On the biaxial strain in the (10-10) plane required for a given strain normal to the plane of PdAs2O6 (P-31m)

Calculations with PET-MAD-S 1.6, performed in UPET, are used to determine the biaxial strain in the (10-10) plane at which PdAs2O6 (P-31m) attains a strain normal to the plane of 0.8 %, to within 0.1 %. The set of settings at which calculations were possible is limited to -1, -0.5, +0.5 and +1 %.

The search begins at +0.5 %, where the value obtained is -0.4 %.
At this stage the result is too low. It is known that a crystal that is stretched in a plane usually gets thinner across it, and the search therefore moves to -0.5 %. This setting gives 0.4 %.
The last two results, joined by a straight line, indicate a setting of about -1.00 %. The next run uses the closest available value, -1 %, and gives 0.8 %.
This value meets the target of 0.8 % within the tolerance, so no further runs are required.